We want the pressure at which Mg3Zn4CdO8 (Pm) has a volume per atom of 11.8 Å³, to within 0.1 Å³. To find it we run PBE in VASP at several settings. Calculations can be done at 0, 3, 6 and 12 GPa, and at no other setting.

Starting point: 6 GPa, which gives 12.2 Å³. The value so far is too high. Since pressure lowers the volume per atom, the next setting to try is 12 GPa, which gives 11.8 Å³. The result lies within the tolerance, and we stop the search at this point.